One of 13 crystals that contain oxygen with a minimum direct gap of 4.874 eV, within a tolerance of 0.200 eV, is sought. The candidates are calculated in turn with PBEsol+D3(BJ), using SIESTA 5.4.2. Relaxation of the crystal structures had been carried out with PBE before the present calculations were made. Values of the mean atomic mass, known beforehand for every candidate, are collected in the following table.

```
candidate  structure  mean atomic mass (u)
Al2O3         Pna2_1                  20.4
LiAlO2          R-3m                  16.5
AlInHgO4         R3m                  58.1
LaSO            Cmce                  62.3
CsAgH4SO5         Cm                  29.7
AlGaIn2O6      P-6m2                  42.2
Mg2ZnO3         Immm                  27.0
LaClO         P4/nmm                  63.5
SiGeO4          Cmmm                  27.5
Si2GeCO8          P3                  22.4
SiGeO4          P2_1                  27.5
MgZn2CdO4       P3m1                  41.4
CsLiH4SO5         Cm                  21.3
```

The selection makes use of the observation, from earlier results for crystals that contain oxygen, that a higher mean atomic mass is mostly accompanied by a smaller minimum direct gap. As the first candidate, LaSO is taken. Its minimum direct gap comes out as 1.883 eV. This result is too low, so a crystal with a lower mean atomic mass is taken next: CsAgH4SO5, with a mean atomic mass of 29.7 u. It gives 3.363 eV. A crystal with a lower mean atomic mass is needed because the last value is too low. The choice falls on LiAlO2 (mean atomic mass 16.5 u), which gives 6.140 eV. A straight line through the last two points meets the target at a mean atomic mass of about 22.5 u. The candidate nearest to this among those left is Si2GeCO8 (22.4 u), which gives 4.057 eV. From a straight line through the two most recent results, a mean atomic mass of about 20.1 u is expected to meet the target. The next candidate is Al2O3, whose mean atomic mass of 20.4 u comes closest, and the result is 4.674 eV. This crystal meets the target of 4.874 eV within the tolerance and is thus the one that was sought. The search required five runs.